Among 9 crystals of space group I4/mmm, we look for one whose formation energy equals -1.954 eV/atom to within 0.080 eV/atom. The formation energy is calculated with PBEsol in the unnamed plane-wave code, one candidate after another.

Earlier calculations provide the mean nearest-neighbour distance for each of the candidates, and we collect these values in the table that follows.

```
candidate  mean nearest-neighbour distance (Å)
Ba3Ga2O6                                  2.15
VW2                                       2.66
MnCo5Pt2                                  2.56
Ag3Sn4                                    2.97
ThNi2Ge2                                  2.52
Ba2Ti2S5O                                 2.43
InCuAu2                                   2.83
LaScGe                                    2.98
Pd3Pt                                     2.74
```

Our choice is guided by earlier results for crystals of space group I4/mmm, in which a larger mean nearest-neighbour distance mostly went along with a higher formation energy.

Our first choice is Ba3Ga2O6, for which we obtain -2.397 eV/atom. Since the value is too low, the search turns to a larger mean nearest-neighbour distance, choosing Ba2Ti2S5O (2.43 Å). It gives -1.941 eV/atom. Since this is within the tolerance of the target, this crystal is the one we were looking for.